## Searching crystals of space group P6_3/mmc for a target bulk modulus

The target is a bulk modulus of 118.3 GPa, within 5.0 GPa. There are 13 crystals of space group P6_3/mmc to choose from. Candidates are calculated one by one, using PBE in VASP. The table below shows the mean nearest-neighbour distance for each candidate. These values come from earlier calculations.

| candidate | mean nearest-neighbour distance (Å) |
|---|---|
| Li3P | 2.473 |
| TaMoN2 | 2.205 |
| GaN | 1.919 |
| Na3Bi | 3.197 |
| CaGa2P2 | 2.544 |
| InCuO2 | 1.942 |
| RbLiS | 2.793 |
| Na2LiSn | 3.116 |
| Zn2In2O5 | 2.043 |
| TiGe | 2.532 |
| In2Cd2O5 | 2.189 |
| GaInSe3 | 2.630 |
| Li3As | 2.548 |

Earlier results cover crystals of space group P6_3/mmc. In them, the bulk modulus is mostly lower where the mean nearest-neighbour distance is larger. This helps decide which candidate to try.

The first candidate is TiGe. Its bulk modulus comes out at 81.3 GPa. This lies below the target. A smaller mean nearest-neighbour distance should help. Li3P is taken next, with a mean nearest-neighbour distance of 2.473 Å. The result is 40.7 GPa. The result for Li3P moved away from the target. This goes against the rule of thumb. So the mean nearest-neighbour distance is not all that counts. The search goes on. Since the value is too low, we turn to Zn2In2O5, with a smaller mean nearest-neighbour distance of 2.043 Å. The result is 132.6 GPa. The last two results define a straight line. That line meets the target at a mean nearest-neighbour distance near 2.110 Å. So In2Cd2O5 is next, at 2.189 Å. It yields 116.5 GPa. The search ends here. This crystal is the one sought.